Question: at which pressure does the lattice parameter c of Fe6CuSn4 (R-3m) reach 19.63 Å, within 0.05 Å? Calculations with PET-OMat-S in UPET 0.3.1 are used to answer it. Runs are available only at 0, 5, 10 and 20 GPa.

The first run, at 0 GPa, gives 20.59 Å. The value so far is too high. Since pressure usually shortens the lattice parameters, the next run moves to 5 GPa, which gives 20.36 Å.

A straight line through the last two runs reaches the target at about 20.9 GPa. The nearest available setting is 20 GPa, which gives 19.63 Å. This lies within tolerance of the target of 19.63 Å, and the search ends after three runs.